The aim is a volume per atom of 23.88 Å³ (tolerance 0.01 Å³) for ZnCd2SeS2 (I-4m2), to be reached by adjusting the biaxial strain in the (001) plane. All runs are carried out with GPAW at the WC level. Runs are limited to the following settings: -1, -0.5, 0, +0.5 and +1 %.

Starting at 0 %, the calculation yields 23.74 Å³. So far the value is too low. It is known that stretching a crystal usually gives it more volume, and the search is therefore moved to +0.5 %, where 23.82 Å³ results. From a straight line through the two latest points, the target is expected at about +0.87 %. A run at +1 %, the nearest possible setting, gives 23.88 Å³. The target of 23.88 Å³ is thus reached within the tolerance, and the search ends here.